Among 12 crystals that contain tin, I am looking for one with an effective hole mass of 0.54 mₑ, within 0.02 mₑ. I calculate the effective hole mass one candidate at a time with r2SCAN in VASP. The crystal structures used here had already been relaxed with PBE+D3(BJ) before I ran these calculations.

For each candidate, the band gap from earlier calculations is listed below.

\begin{tabular}{lrr}
\hline
candidate & structure & band gap (eV) \\
\hline
CdSnO2 & P2\_1/m & 0.64 \\
GeSn3Se3S5 & Pm & 0.71 \\
GeSn2Se6 & P-31m & 0.40 \\
GeSnS4 & P2/m & 1.10 \\
ZrSnS4 & P3m1 & 1.19 \\
TiSn2S6 & C2/m & 0.39 \\
HfSn2S6 & C2/m & 0.93 \\
HfSnSe3S & P3m1 & 0.56 \\
Sn3Se4S2 & Cm & 0.84 \\
PtSnSe2S2 & P2/m & 0.44 \\
SnSe2 & CdI2 type & 0.60 \\
MgCdSnO3 & P4mm & 1.04 \\
\hline
\end{tabular}

For crystals that contain tin, the effective hole mass is mostly larger where the band gap is larger, according to earlier results. This guided my choice.

1. The first candidate is HfSn2S6, with an effective hole mass of 0.57 mₑ.
2. The value is above the target. I therefore chose Sn3Se4S2, with its smaller band gap of 0.84 eV, and got 0.62 mₑ.
3. The result for Sn3Se4S2 moved away from the target, against the rule of thumb, so the band gap is not all that counts. I continue the search. Since the result is too high, I moved to GeSn3Se3S5, whose band gap is smaller at 0.71 eV. The result is 0.66 mₑ.
4. The rule of thumb failed for GeSn3Se3S5, whose result moved away from the target. The band gap alone does not settle it, so the search continues. Since the result is too high, I moved to HfSnSe3S, whose band gap is smaller at 0.56 eV. The result is 0.30 mₑ.
5. Drawing a straight line through the two latest results suggests a band gap of roughly 0.66 eV. The closest remaining crystal is CdSnO2, at 0.64 eV, which yields 0.87 mₑ.
6. A straight line through the last two results puts the target at a band gap of about 0.59 eV. Of the remaining candidates, SnSe2 comes nearest (0.60 eV), and it gives 0.52 mₑ.

This is the crystal I was looking for, so the search ends after six runs.